# Which pressure gives AlCu2Au (Heusler) the wanted volume per atom

We search for the pressure that brings the volume per atom of AlCu2Au (Heusler) to 13.507 Å³, with a tolerance of 0.030 Å³. Each run uses PBE in the unnamed plane-wave code. The calculations can be set up for the following settings and no others: 0, 2.5, 5 and 7.5 GPa.

A first run at 0 GPa returns 14.174 Å³. So far the result is too high. We know that pressure lowers the volume per atom. This points to 2.5 GPa as the next setting, which gives 13.925 Å³. The linear estimate from the last two runs is about 6.7 GPa. We use the closest setting, 7.5 GPa, and get 13.494 Å³. This meets the target of 13.507 Å³ within the tolerance, and the search stops.